On the biaxial strain in the (0001) plane needed for a given mean nearest-neighbour distance in AlBiO3 (R3c)

At which biaxial strain in the (0001) plane does the mean nearest-neighbour distance of AlBiO3 (R3c) reach 1.976 Å, within 0.001 Å? Calculations with CHGNet 0.3.0+D3(BJ) in the chgnet package answer this. Runs could be performed at -3, -2, -1 and 0 % and at no other settings.

To begin with, a run at 0 % gives 1.987 Å. The value so far was too high. Since stretching a crystal usually moves its atoms apart, the next run moved to -2 %, which gave 1.968 Å. On a straight line through the two latest results, the target falls at about -1.2 %, and the run at -1 %, the nearest available setting, gives 1.976 Å. That result is within the tolerance, and no further runs were needed.